Adjusting the pressure to obtain a given band gap in NaInCl4 (R-3m)

At which pressure does the band gap of NaInCl4 (R-3m) come to 2.05 eV, within 0.02 eV? I answered this with calculations using PBEsol in GPAW 26.7.0. Only 0, 1.5, 3 and 4.5 GPa can be used as settings.

I started at 0 GPa, which gives 1.74 eV. The value from the first run, taken at an end of the range, was too low. The settings left to try all lie on the same side of it. Of these, 1.5 GPa is next, with a result of 1.86 eV. A straight line through the last two runs reaches the target at about 3.9 GPa. The nearest available setting is 4.5 GPa, which gives 2.05 eV. That is close enough to the target of 2.05 eV, and no further runs were needed.